The exercise asked at which strain along [111] under uniaxial stress the volume per atom of PbS (rock salt) reached 26.869 Å³, within 0.010 Å³. Calculations with PET-MAD-S 1.6 in UPET 0.3.1 were used to answer it. Only 0, +1.2, +2.4 and +3.6 % were open to calculation, so the answer had to be chosen from among these values.

Starting at 0 %, we found 26.782 Å³. At this stage the value was too low. It is known that stretching a crystal usually gives it more volume. The search therefore continued with +2.4 %, and the result was 26.949 Å³. The linear estimate from the last two runs was about +1.3 %. The closest setting available was +1.2 %, and it gave 26.866 Å³. This was within the tolerance of the target, and the search ended after three runs.

For reference, the runs were tabulated as follows, in the sequence in which they were performed.

```
strain (%)  volume per atom (Å³)
0                         26.782
2.4                       26.949
1.2                       26.866
```